Which of 14 films that contain lead has an electron affinity of 3.036 eV, within 0.040 eV? Candidates are calculated one by one with LAK in VASP. Geometries were taken from PBEsol relaxations done before these calculations.

Below, the band gap of each candidate, taken from earlier calculations.

```
candidate          crystal structure                     film  band gap (eV)
PbS(001)                   rock salt                   11.8 Å          1.889
Pb5TeSe2S2(11-20)               R-3m                    8.6 Å          1.459
SnPb4Se5(010)                   R-3m                    8.6 Å          1.136
Pb2SeS(110)                   P4/mmm                   12.0 Å          1.547
PbSe(110)                          –   9 Å, Pb at the surface          1.511
Pb3Te2Se(110)                 I4/mmm                   12.7 Å          1.363
PbF2(010)                       Pnma                    7.7 Å          4.892
Sr3Pb2S5(001)                      –  15 Å, Pb at the surface          1.754
PbCl2(100)                      Pnma                   15.1 Å          3.351
SnPbSe2(110)                       –   9 Å, Sn at the surface          1.196
CdPbTeSe(11-20)                 P3m1                    4.6 Å          2.219
Pb3SeS2(11-20)                 P-3m1                    8.4 Å          1.655
Pb2TeSe(11-20)                  R-3m                    4.4 Å          1.544
BaPbH2Cl2(100)                     –   9 Å, Pb at the surface          2.644
```

The choice rests on earlier results for films that contain lead. There, the electron affinity is mostly smaller where the band gap is larger. Pb3SeS2(11-20) comes first, with an electron affinity of 3.101 eV. To bring the value down, the next candidate has a larger band gap: Sr3Pb2S5(001) (1.754 eV). It returns 3.014 eV. With this result, the crystal sought is identified.